This search goes through 12 crystals of space group R-3 to find one with a band gap of 1.64 eV within 0.20 eV. The calculations use PBEsol in GPAW, one crystal at a time. For each candidate, the volume per atom is already known from previous calculations. The values are:

```
candidate  volume per atom (Å³)
HfZnO3                   11.480
AlInSe3                  22.763
Ba2BiSbO6                15.570
Y2ScAlO6                 11.254
CdGeO3                   11.359
La3Ir2                   25.584
LiMo6Se8                 19.605
ZnCrF6                   12.007
Mo6SbSe8                 19.988
LaCd2SbO6                13.943
TiSn3O8                  10.676
Mg3WO6                   10.928
```

Earlier results for crystals of space group R-3 show that those with a larger volume per atom mostly have a smaller band gap. This guides the choice of the next candidate.

We start with Y2ScAlO6, which gives 4.40 eV. That is above the target, so we choose Mo6SbSe8, whose volume per atom of 19.988 Å³ is larger. It gives 0.00 eV. A straight line through the last two results places the target at a volume per atom of about 16.733 Å³. The closest remaining candidate is Ba2BiSbO6 (15.570 Å³), which gives 1.81 eV. This is the crystal that was looked for, so the search ends here.